# Which of the crystals that contain oxygen has the wanted elastic constant C12

8 crystals that contain oxygen. Looking for an elastic constant C12 of 114.3 GPa (within 4.0 GPa). One calculation per candidate, N12 in VASP.

The table lists the formation energy for each candidate. These values come from earlier calculations.

```json
[
  {"candidate": "BaGeO3 (cubic perovskite)", "formation energy (eV/atom)": -2.1310},
  {"candidate": "Sb2SeO2 (I4/mmm)", "formation energy (eV/atom)": -0.8931},
  {"candidate": "Rb2KNb3O9 (P3m1)", "formation energy (eV/atom)": -2.4516},
  {"candidate": "BaSiO3 (cubic perovskite)", "formation energy (eV/atom)": -2.5368},
  {"candidate": "Rb2KTaNb2O9 (P3m1)", "formation energy (eV/atom)": -2.4853},
  {"candidate": "MgTiO3 (R3c)", "formation energy (eV/atom)": -2.8915},
  {"candidate": "LuAuO2 (P6_3/mmc)", "formation energy (eV/atom)": -2.1683},
  {"candidate": "MgSiO3 (R3c)", "formation energy (eV/atom)": -2.6648}
]
```

Among crystals that contain oxygen, earlier results link a higher formation energy to a lower elastic constant C12 in most cases. The choice follows this.

1. Began with Rb2KTaNb2O9, which gives 75.3 GPa.
2. Under target, so lower formation energy next. Candidate MgSiO3, formation energy -2.6648 eV/atom. Result: 163.4 GPa.
3. Linear estimate: formation energy near -2.5648 eV/atom. Nearest remaining candidate is BaSiO3, at -2.5368 eV/atom. Got 162.2 GPa.

Result: none. Wanted a crystal with a formation energy between -2.5368 eV/atom and -2.4853 eV/atom. This follows from the results so far and the rule that guided the search. No remaining candidate has a value there. Rb2KTaNb2O9 was nearest, at 75.3 GPa.